## Finding the biaxial strain in the (001) plane that gives ZrO2 (P4_2/nmc) a chosen mean nearest-neighbour distance

This section finds the biaxial strain in the (001) plane at which ZrO2 (P4_2/nmc) has a mean nearest-neighbour distance of 2.11 Å, within 0.01 Å. The runs use PBE in VASP 6.6.1. Runs are available only at -1.5, 0, +1.5 and +3 %.

The first run, at 0 %, gives 2.08 Å. The result so far is too low. Since stretching a crystal usually moves its atoms apart, the next setting is +3 %. It gives 2.11 Å. With this, the target is reached. Two runs were needed in total.